The volume per atom of TaWMo2 (P2/m) depends on the biaxial strain in the (001) plane. The aim is a value of 16.449 Å³, within 0.030 Å³. The runs use r2SCAN in GPAW. Calculations are available only at -2, -1, 0, +1 and +2 %.

The starting point is 0 %. There the value is 16.255 Å³. A result that is too low calls for a change of setting. The change is chosen because stretching a crystal usually gives it more volume. +1 % is taken next. It yields 16.434 Å³. The result matches the target of 16.449 Å³ within the tolerance. No further run is needed.